The question is which of 12 crystals that contain cadmium reaches a minimum direct gap of 2.436 eV, give or take 0.060 eV. Each candidate gets its own TASK calculation in VASP 6.6.1. The atomic positions and cells were relaxed with HSE06 first. We already have the mean atomic mass for every candidate, listed below.

```
candidate          mean atomic mass (u)
BeCdSi2As4 (I-4)                  59.66
ZnCd4Te4Se (R3m)                 110.44
CdGeN2 (Pna2_1)                   53.26
AlCdNO (Pmc2_1)                   42.35
CdPb4Te5 (C2/m)                  157.92
Cd4HgTe4Se (Imm2)                123.96
Mg5CdO6 (P-6m2)                   27.49
Cd4HgTe4Se (R3m)                 123.96
Sr3CdO4 (Pm-3m)                   54.91
ZnCdSi2As4 (I-4)                  66.71
CdS (zinc blende)                 72.23
BeCd4Te4Se (R3m)                 104.80
```

So to pick the next candidate, we lean on what earlier results show for crystals that contain cadmium: those with a higher mean atomic mass mostly have a smaller minimum direct gap.

Starting with Mg5CdO6, the result is 3.249 eV. Since the result is above the target, we pick CdS with its higher mean atomic mass of 72.23 u. That gives 2.604 eV. The value being too high, the search turns to BeCd4Te4Se, which has a higher mean atomic mass (104.80 u). Its calculated value is 1.787 eV. Think of it as a window on mean atomic mass, from 72.23 u up to 104.80 u. The results so far, together with the rule behind the search, say the crystal for 2.436 eV belongs in there. No candidate we still have untried is inside the window. CdS is the closest, with 2.604 eV.